**Finding a crystal with a target band gap among crystals of space group I2_12_12_1 that contain phosphorus**

Among 8 crystals of space group I2_12_12_1 that contain phosphorus, we look for one whose band gap comes to 0.32 eV, with a tolerance of 0.05 eV. We compute the band gap candidate by candidate, using LDA in SIESTA 5.4.2. Earlier calculations give the volume per atom of each candidate, as listed below.

| candidate | volume per atom (Å³) |
|---|---|
| CdSiAsP | 21.7 |
| ZnPbAsP | 24.7 |
| MgSiAsP | 21.7 |
| In4As3P | 27.1 |
| InAgPBr | 26.7 |
| ZnSnAsP | 23.4 |
| CdSnAsP | 26.1 |
| InCuPI | 25.8 |

Earlier results show a trend for crystals of space group I2_12_12_1 that contain phosphorus. When their volume per atom is larger, their band gap is mostly smaller, so I let this guide the choice.

We start with InCuPI, whose band gap comes out at 0.17 eV. The value falls short of the target. We therefore try ZnPbAsP, which has a smaller volume per atom of 24.7 Å³, and obtain 0.00 eV. The rule of thumb fails for ZnPbAsP, whose result lies further from the target. Clearly the volume per atom does not tell the whole story, and the search goes on. With the result below the target, we turn to a smaller volume per atom. The candidate ZnSnAsP has a volume per atom of 23.4 Å³ and gives 0.35 eV. That is close enough to 0.32 eV, and the search ends with this crystal.